We ask at which pressure the density of SrHfO3 (Imma) reaches 7.61 g/cm³, within 0.02 g/cm³, and answer this with calculations using PBEsol in the unnamed plane-wave code. We restrict the runs to -2, -1, 0, 0.3, 0.7, 1.5, 3, 5, 7.5 and 10 GPa, and no intermediate settings are computed.

At 0 GPa, the first calculation yields 7.72 g/cm³.
The search now has a value that is too high. Because pressure raises the density, it turns to -2 GPa, and this run produces 7.62 g/cm³.
With this result inside the tolerance, the search concludes.